Determination of the pressure that gives In5Cu6Ag (P3m1) a specified mean nearest-neighbour distance

The question considered here is the pressure at which In5Cu6Ag (P3m1) attains a mean nearest-neighbour distance of 2.60 Å, with a tolerance of 0.01 Å. Calculations with MACE-MPA-0, carried out in MACE 0.3.16, are used to answer it. Calculations are available only at 0, 2, 4 and 8 GPa.

Starting at 0 GPa, the calculation gives 2.66 Å. The value obtained so far is too high. Since pressure usually brings the atoms closer together, the next setting is 4 GPa, which gives 2.63 Å.

The last two results, joined by a straight line, point to about 8.0 GPa. The nearest available setting is used, at 8 GPa, and gives 2.60 Å. This is within the tolerance of the target, and the search ends here.